The aim is to establish the biaxial strain in the (0001) plane for which the in-plane stress of Hf2TiC3 (P-3m1) lies within 0.80 GPa of 7.72 GPa. To this end, runs at several settings were made with PBE in Quantum ESPRESSO. Calculations can be performed only at the following settings: -1.5, -0.75, +0.75 and +1.5 %.

Starting at -1.5 %, one obtains -8.31 GPa. The next run uses -0.75 % and gives -4.05 GPa. This setting was chosen because the value so far was too low, and more stretching needs more tensile stress.

According to a straight line through the last two points, the target lies at about +1.32 %. Of the available settings, +1.5 % is nearest. It yields 7.45 GPa. The deviation from the target is within the tolerance, and the search ends here.